Finding the pressure that gives CdSnO2 (P4mm) a desired band gap

This section seeks the pressure at which CdSnO2 (P4mm) attains a band gap of 0.61 eV, to within 0.01 eV, using r2SCAN+D3(BJ) as implemented in GPAW. Calculations are available only at 0, 0.5, 1 and 2 GPa, so the answer can be given only in terms of these settings.

The first setting tried is 1 GPa, which gives 0.54 eV. The result falls short of the target, and because one run gives no indication of direction, a second run at 0 GPa is needed. It returns 0.63 eV. The results at 0 GPa and 1 GPa bracket the target, and the next run accordingly uses 0.5 GPa, which lies between them. It yields 0.58 eV. Since the target of 0.61 eV falls between the results at 0 GPa and 0.5 GPa, two adjacent settings, and neither is within the tolerance, the search concludes without a match. The nearer of the two is 0 GPa, which gave 0.63 eV, and a linear interpolation suggests that the target would be reached near 0.20 GPa.